Among 11 crystals that contain cobalt, one with a density of 7.782 g/cm³ (tolerance 0.300 g/cm³) is wanted. Candidates are calculated singly with MACE-MPA-0 in MACE 0.3.16. The mean atomic mass is available for each candidate beforehand:

```json
[
  {"candidate": "Fe2Co2N", "structure": "P4/mmm", "mean atomic mass (u)": 49},
  {"candidate": "MnFeCo2", "structure": "P4/mmm", "mean atomic mass (u)": 57},
  {"candidate": "AlCo4SiO8", "structure": "F-43m", "mean atomic mass (u)": 30},
  {"candidate": "Co3Ru", "structure": "P-6m2", "mean atomic mass (u)": 69},
  {"candidate": "CoNiSi4", "structure": "P4/mmm", "mean atomic mass (u)": 38},
  {"candidate": "CdCoB2", "structure": "Amm2", "mean atomic mass (u)": 48},
  {"candidate": "MgCo2CuN", "structure": "P4/mmm", "mean atomic mass (u)": 44},
  {"candidate": "Fe2CoPt", "structure": "P4mm", "mean atomic mass (u)": 91},
  {"candidate": "Co2NiIr", "structure": "P4/mmm", "mean atomic mass (u)": 92},
  {"candidate": "Co6NiRuSi16", "structure": "Fm-3m", "mean atomic mass (u)": 40},
  {"candidate": "CoPtSiGe", "structure": "Pmc2_1", "mean atomic mass (u)": 89}
]
```

In earlier results for crystals that contain cobalt, the density is mostly higher where the mean atomic mass is higher. The search relies on this within these crystals.

The first candidate is MgCo2CuN, with a density of 6.195 g/cm³.

That is too low, so a crystal with a higher mean atomic mass comes next: MnFeCo2, with a mean atomic mass of 57 u. It gives 8.095 g/cm³.

Joining the last two results by a straight line gives a mean atomic mass of about 55 u. Fe2Co2N, with 49 u, is nearest among those left and yields 7.697 g/cm³.

It is the crystal that was looked for, found after three runs.